Here the search runs over crystals, not settings: 10 crystals of space group R3m that contain selenium, each calculated in turn with PW91 in SIESTA 5.4.2, until one has a lattice parameter a of 4.572 Å within 0.020 Å.

The mean atomic mass of every candidate is already known:

| candidate | mean atomic mass (u) |
|---|---|
| CdHgSeS | 106.0 |
| Zn5SeS4 | 53.4 |
| Cd4HgSe5 | 104.5 |
| Cd5SeS4 | 76.9 |
| CdHgTeSe | 129.9 |
| ZnHgTeSe | 118.1 |
| Cd2SeS | 84.0 |
| Mg5Zn3Se8 | 59.3 |
| Hg2SeS | 128.1 |
| CoPtSeO | 87.2 |

Earlier results show a rule for crystals of space group R3m that contain selenium: if the mean atomic mass is higher, the lattice parameter a is mostly larger too. The choice follows this rule.

1. We start with CoPtSeO. Its lattice parameter a comes out as 3.138 Å.
2. Too low. We pick a crystal with a higher mean atomic mass, CdHgTeSe (129.9 u), and get 4.561 Å.

This crystal meets the target within the tolerance, and the search ends after two runs.